Here we look for a share of Cr replaced by Ru that brings the mean nearest-neighbour distance of TaCrN (P4/nmm) to 2.137 Å. The tolerance is 0.003 Å. The runs use PET-OMat-S in UPET 0.3.1. Pick from 0, 25, 50, 75 and 100 %. Those are the only settings we can run.

We start at 25 %. The result is 2.105 Å. This is below the target. One point alone shows no direction, so we add a run at 0 %. It gives 2.098 Å. Wrong direction. We go to the other side, to 50 %, and get 2.120 Å. The linear estimate from the last two runs is about 89 %. The nearest setting is 100 %. There we get 2.149 Å. A straight line through the last two points meets the target at roughly 79 %. So we try 75 % next. The result is 2.138 Å. That falls within the tolerance. We are done after five runs.